Search over biaxial strain in the (010) plane for a target volume per atom in MnGaFeAs (P2_1)

For MnGaFeAs (P2_1), the biaxial strain in the (010) plane is adjusted until the volume per atom comes to 12.517 Å³, within 0.020 Å³. The volume per atom is calculated with LDA in CP2K. Runs are available only at 0, +0.75, +1.5 and +2.25 %.

The first setting is 0 %. It gives 12.284 Å³. So far the result is too low. Because stretching a crystal usually gives it more volume, the search moved to +0.75 %. That run gave 12.393 Å³.

The last two runs, joined by a straight line, point to about +1.60 %. The next run is at +1.5 %, the nearest setting. It gives 12.508 Å³. No further runs are needed. The tolerance is met.